Finding the strain along [0001] under uniaxial stress that gives MoSi4C5 (P3m1) the right volume per atom

At what strain along [0001] under uniaxial stress does MoSi4C5 (P3m1) arrive at a volume per atom of 11.02 Å³, give or take 0.02 Å³? The search below answers this with PBEsol calculations in VASP. Because runs can only be performed at -1.5, 0, +1.5 and +3 %, the question comes down to choosing among these settings.

To begin with, a run at 0 % gives 10.81 Å³.

So far the result is too low. Physics offers a guide here: stretching a crystal usually gives it more volume. Following that hint, the next run uses +3 % and yields 11.03 Å³.

That falls inside the tolerance, which brings the search to a close.

Judging by interpolation between the runs, exactly 11.02 Å³ lies at around +2.86 %.